**Matching a prescribed effective electron mass within a set of crystals that contain oxygen**

The question here is which of 8 crystals that contain oxygen has an effective electron mass of 0.34 mₑ, within 0.01 mₑ. The effective electron mass is calculated for one candidate at a time with r2SCAN in the unnamed plane-wave code. Before these calculations, all structures were relaxed with PBE. For each candidate, the minimum direct gap is already known from earlier calculations and is given in the following table.

| candidate | structure | minimum direct gap (eV) |
|---|---|---|
| BaMgSeO | Pm | 2.4 |
| MgZnCdO3 | P3m1 | 1.6 |
| Zn2Al3InO8 | Cm | 2.6 |
| Cd4SiGeO8 | I-4 | 1.9 |
| SrHfO3 | I4/mcm | 4.7 |
| LuYAl2O6 | P4/mmm | 4.2 |
| RbLuSO | R3m | 2.6 |
| CaGe2O5 | P-1 | 3.0 |

The choice of the next candidate draws on earlier results for crystals that contain oxygen: there, a larger minimum direct gap mostly accompanies a larger effective electron mass.

Starting with Zn2Al3InO8, the calculation gives 0.31 mₑ.

Since the value is too low, a crystal with a larger minimum direct gap is chosen next. This is CaGe2O5, with 3.0 eV, and it gives 0.35 mₑ.

This crystal is therefore the one that was sought.